A crystal with a band gap of 1.21 eV within 0.20 eV is sought among 11 crystals that contain arsenic. The calculations, performed one candidate at a time, employ B3LYP in VASP 6.6.1. The geometries used here were obtained from an earlier relaxation with PBE. The mean atomic mass of each candidate, already known, is listed below.

| candidate | mean atomic mass (u) |
|---|---|
| In5As2P3 (I-4m2) | 81.7 |
| CsAsH2O4 (P2_1/m) | 34.2 |
| Cs2AsPH4O8 (Pm) | 31.5 |
| Ga3InAs4 (P-43m) | 78.0 |
| ScAs (zinc blende) | 59.9 |
| GaInSbAs (P3m1) | 95.3 |
| Ga4In4Sb4AsP3 (P3m1) | 87.1 |
| Al3SbAsP (Imm2) | 51.4 |
| Mg6BiSbAs2 (Fmm2) | 62.6 |
| In8Sb3As3P2 (P3m1) | 98.2 |
| Al5As2P3 (I-4m2) | 37.8 |

The choice of the next candidate is informed by earlier results for crystals that contain arsenic, in which the band gap tends to be smaller where the mean atomic mass is higher.

1. Calculation of the band gap of In8Sb3As3P2, the first candidate, gives 0.35 eV.
2. The value lies below the target. The next candidate, Ga4In4Sb4AsP3, has a lower mean atomic mass of 87.1 u and gives 0.70 eV.
3. A linear estimate places the target at a mean atomic mass of about 70.9 u. Among the candidates still available, Ga3InAs4 (78.0 u) lies nearest and returns 0.81 eV.
4. Drawing a straight line through the last two points, the target corresponds to a mean atomic mass near 44.9 u. Of those left, Al3SbAsP is closest at 51.4 u, and its result is 2.33 eV.
5. The value lies above the target. The next candidate, Mg6BiSbAs2, has a higher mean atomic mass of 62.6 u and gives 1.13 eV.

Its result meets the target of 1.21 eV, so this is the crystal that was looked for.